We want the biaxial strain in the (010) plane at which LiGaAsCl (I2_12_12_1) has a density of 3.246 g/cm³, to within 0.008 g/cm³. To find it we run PBE in the unnamed code at several settings. Runs are possible only at -2, -1, 0, +1 and +2 %.

The first run, at 0 %, gives 3.289 g/cm³. Our last value was too high, and since stretching a crystal usually lowers its density, we know where to look next. The run at +1 % gives 3.250 g/cm³. This is close enough to the target of 3.246 g/cm³, and the search stops after two runs.